# NaBiCl4 (single layer): finding the biaxial strain in its plane that gives the wanted mean nearest-neighbour distance

The task: find the biaxial strain in its plane at which NaBiCl4 (single layer) has a mean nearest-neighbour distance of 2.719 Å, within 0.001 Å. We use PBEsol in VASP for each run. Pick from 0, +1, +2 and +4 %. Those are the only settings we can run.

The first try is at 0 %, and it gives 2.711 Å. With the value too low, we look to what we know: stretching a crystal usually moves its atoms apart. This points to +1 %, which gives 2.716 Å. Draw a straight line through the last two results. It hits the target near +1.6 %. We run at +2 %, the closest setting we have, and get 2.719 Å. That falls within the tolerance. We are done after three runs.